Lattice parameter c of HfTi3O8 (Cm) as a function of pressure

The pressure required for HfTi3O8 (Cm) to have a lattice parameter c of 8.54 Å, within a tolerance of 0.03 Å, is found through a series of MACE-MPA-0 calculations in MACE. Calculations are available only at the settings 0, 5, 10 and 20 GPa.

At 0 GPa, the initial run gives 8.85 Å. The value obtained so far is too high. Since pressure usually shortens the lattice parameters, the next run uses 5 GPa, which gives 8.72 Å.

Following a straight line through the two latest results leads to about 11.9 GPa. The nearest setting, 10 GPa, produces 8.55 Å. The target of 8.54 Å is thereby met within the tolerance, and the search ends after three runs.